At which biaxial strain in the (0001) plane does the volume per atom of Ba2LaSbO6 (R-3) reach 16.030 Å³, within 0.030 Å³? We answer this with r2SCAN calculations in the unnamed plane-wave code. The choice is limited to -2, -1, 0, +1 and +2 %, the only settings at which runs can be made.

We start at +2 % and get 16.514 Å³.
The value is too high. Since stretching a crystal usually gives it more volume, the next setting to try is +1 %, which gives 16.331 Å³.
A linear estimate from the last two runs points to about -0.6 %, so we run at -1 %, the closest setting, and get 16.016 Å³.
That is close enough to 16.030 Å³, so we stop.